**Films that contain magnesium: search by band gap**

The goal is to find, among 11 films that contain magnesium, one with a band gap of 1.94 eV ± 0.10 eV. Each candidate is calculated with PBE in the unnamed plane-wave code. The table lists the mean nearest-neighbour distance of each candidate, taken from earlier calculations.

```
candidate        crystal structure                     film  mean nearest-neighbour distance (Å)
MgO(110)                 rock salt                    9.0 Å                                 2.05
Mg2CdO3(10-10)               P-3m1                    8.1 Å                                 2.01
MgAlIn5(100)                     –  12 Å, Mg at the surface                                 3.07
MgTiTlAg(110)                F-43m                    4.8 Å                                 2.80
MgSiO3(001)                   C2/m                    5.6 Å                                 1.70
La6MgIn(010)                    Cm                    3.8 Å                                 3.32
MgGeP2(010)                 Pna2_1                   16.3 Å                                 2.37
Mg4TeSe3(11-20)                R3m                    4.3 Å                                 2.54
MgTiO3(0001)                     –   9 Å, Ti at the surface                                 1.86
MgZn2Te3(11-20)               P3m1                    6.7 Å                                 2.65
MgZn4S5(11-20)                   –    8 Å, S at the surface                                 2.31
```

Among films that contain magnesium, a larger mean nearest-neighbour distance has mostly gone with a smaller band gap in earlier results. The search uses this to pick candidates.

Starting with MgZn4S5(11-20), we obtain a band gap of 2.64 eV.

Since the value is too high, we choose Mg4TeSe3(11-20), whose mean nearest-neighbour distance is larger at 2.54 Å. The result is 2.90 eV.

Mg4TeSe3(11-20) goes against the rule of thumb: its result is further from the target, so other factors besides the mean nearest-neighbour distance matter. Since the value is too high, we choose MgAlIn5(100), whose mean nearest-neighbour distance is larger at 3.07 Å. The result is 0.00 eV.

A straight line through the last two results puts the target at a mean nearest-neighbour distance of about 2.72 Å. Of the remaining candidates, MgZn2Te3(11-20) comes nearest (2.65 Å) and gives 1.90 eV.

The search therefore ends here, with this crystal as the one sought.